We look for a crystal among 9 crystals of space group P6_3mc whose minimum optical phonon frequency is 63.43 cm⁻¹, to within 2.00 cm⁻¹. Candidates are calculated one by one with r2SCAN+D3(BJ)-ATM in the unnamed code. The table below gives the mean atomic mass of every candidate, which is known beforehand.

| candidate | mean atomic mass (u) |
|---|---|
| CaInAsO | 61.45 |
| WTeSe | 130.14 |
| InS | 73.44 |
| GaS | 50.89 |
| CaAlAsO | 39.50 |
| CaGaAsO | 50.18 |
| AlS | 29.52 |
| GaSe | 74.35 |
| MgS | 28.18 |

Earlier results for crystals of space group P6_3mc show that those with a higher mean atomic mass mostly have a lower minimum optical phonon frequency. This guides the choice of the next candidate. The search begins with WTeSe, and the result is 20.81 cm⁻¹. The value lies below the target. The next candidate, GaSe, has a lower mean atomic mass of 74.35 u and yields 11.83 cm⁻¹. GaSe moves the result away from the target, against what its mean atomic mass would suggest. The search continues with this in mind. Since the value falls short of the target, MgS was taken next because of its lower mean atomic mass of 28.18 u. The result is 64.61 cm⁻¹. The search therefore ends with this crystal.